This search looks for the pressure at which the Fermi velocity of Sn (I4_1/amd) comes to 13.49 ×10⁵ m/s, within 0.03 ×10⁵ m/s. Each run uses PBEsol in VASP 6.6.1. Only the values 0, 1.5, 3 and 4.5 GPa can be sampled in the calculations.

The search begins at 3 GPa, which gives 13.30 ×10⁵ m/s.
This is too low. One run does not show which way to go, so a second run is made at 1.5 GPa. It gives 13.10 ×10⁵ m/s.
A linear estimate from the last two runs puts the target near 4.4 GPa. The closest setting is 4.5 GPa. It gives 13.47 ×10⁵ m/s.
The value is within the tolerance. No further runs are needed. The search took three runs.